Among 12 films with (11-20) faces, one with a surface energy of 1.678 J/m², within 0.100 J/m², is wanted. The calculations are done with PBEsol in VASP, candidate by candidate.

The table below collects the mean nearest-neighbour distance of the candidates, taken from earlier calculations.

```
candidate           crystal structure    film  mean nearest-neighbour distance (Å)
Al2In3As3P2(11-20)                R3m   4.1 Å                                2.427
Co3Ge2(11-20)                   P-6m2   3.9 Å                                2.365
InAs(11-20)                  wurtzite  12.9 Å                                2.617
HfSiC2(11-20)                     R3m   8.2 Å                                1.928
AuSn(11-20)                 NiAs type   6.5 Å                                2.797
Cu2SeBr(11-20)                    R3m   7.7 Å                                2.298
Hg5Se4S(11-20)                    R3m   4.3 Å                                2.547
CoNiO2(11-20)                    R-3m   4.2 Å                                1.781
BN(11-20)                    wurtzite   3.8 Å                                1.458
RbSmS2(11-20)                    R-3m   6.2 Å                                2.835
TiNb3CN3(11-20)                   R3m   4.6 Å                                2.084
AlInSbP(11-20)                    R3m   8.4 Å                                2.501
```

Earlier results for films with (11-20) faces show that those with a larger mean nearest-neighbour distance mostly have a lower surface energy. We use this to guide the choice of the next candidate.

The first candidate is TiNb3CN3(11-20), with a surface energy of 2.892 J/m². The value lies above the target. We therefore choose a crystal with a larger mean nearest-neighbour distance, namely InAs(11-20) (2.617 Å), which gives 0.484 J/m². Drawing a straight line through the previous two points, the target should be near a mean nearest-neighbour distance of 2.353 Å. The nearest remaining candidate is Co3Ge2(11-20), at 2.365 Å, which gives 1.615 J/m². This result meets the tolerance, so this crystal is the one we wanted.